Search among films with (0001) faces for a target surface energy

This search covers 11 films with (0001) faces. It looks for a surface energy of 3.3 J/m², within 0.1 J/m². Each run is a PET-MAD-S 1.6+D3(BJ) calculation in UPET 0.3.1 for a single candidate.

Known values of the mean nearest-neighbour distance from earlier calculations are listed for all candidates.

| candidate | crystal structure | film | mean nearest-neighbour distance (Å) |
|---|---|---|---|
| Ga2O3(0001) | R-3c | 13.5 Å | 1.885 |
| LuF3(0001) | P-3c1 | 6.8 Å | 2.234 |
| In2S3(0001) | R-3c | 11.6 Å | 2.553 |
| Sc2O3(0001) | P-3m1 | 5.5 Å | 2.113 |
| WSi2(0001) | P6_222 | 6.6 Å | 2.547 |
| AlGaO3(0001) | R-3 | 8.8 Å | 1.846 |
| Rh2O3(0001) | R-3c | 9.2 Å | 1.968 |
| B6P(0001) | R-3m | 7.9 Å | 1.722 |
| Si3N4(0001) | P6_3/m | 4.4 Å | 1.659 |
| Al2O3(0001) | R-3c | 6.5 Å | 1.776 |
| MoSn2(0001) | P6_222 | 9.9 Å | 2.798 |

For films with (0001) faces, earlier results link the mean nearest-neighbour distance to the surface energy. A larger mean nearest-neighbour distance mostly means a lower surface energy. Candidates are chosen accordingly.

First, WSi2(0001) is tried. Its surface energy is 2.4 J/m².

Too low. The next pick is LuF3(0001), whose mean nearest-neighbour distance is smaller, at 2.234 Å. It gives 0.8 J/m².

LuF3(0001) did not bring the result closer. The mean nearest-neighbour distance is only a rough guide. Since the value is too low, Si3N4(0001) follows. Its mean nearest-neighbour distance of 1.659 Å is smaller. The calculation gives 3.3 J/m².

The tolerance is met. This crystal is the result of the search.